### A crystal among films with (110) faces with the target ionisation energy

The question was which of these 10 films with (110) faces reaches an ionisation energy of 4.526 eV, give or take 0.100 eV. I worked through them one by one with PBE in CP2K 2026.2. The structures themselves come from an earlier relaxation with PBEsol.

I already had the band gap of every candidate from previous calculations, listed below.

| candidate | crystal structure | film | band gap (eV) |
|---|---|---|---|
| PdPtS2(110) | Pmm2 | 12.1 Å | 0.213 |
| HfNiSi(110) | half-Heusler | 4.0 Å | 0.203 |
| Cs2Pt3Se2S2(110) | Fmm2 | 5.6 Å | 0.263 |
| HfSiO4(110) | F-43m | 8.7 Å | 0.783 |
| AlN(110) | rock salt | 15.7 Å | 1.268 |
| SiGe(110) | zinc blende | 5.9 Å, H-capped | 1.656 |
| HgS(110) | zinc blende | 12.5 Å | 0.473 |
| Si2N2O(110) | Cmc2_1 | 18.8 Å | 3.999 |
| CsRbNiF6(110) | F-43m | 6.1 Å | 1.903 |
| Pb2TeSe(110) | Pmc2_1 | 6.3 Å | 1.030 |

Earlier results for films with (110) faces show that those with a larger band gap mostly have a higher ionisation energy, so I used that to guide my choice. I started with SiGe(110), whose ionisation energy came out at 4.789 eV. Too high. Next I took AlN(110), whose band gap is smaller (1.268 eV), and got 4.532 eV. So this is the crystal I was looking for, and I stopped after two runs.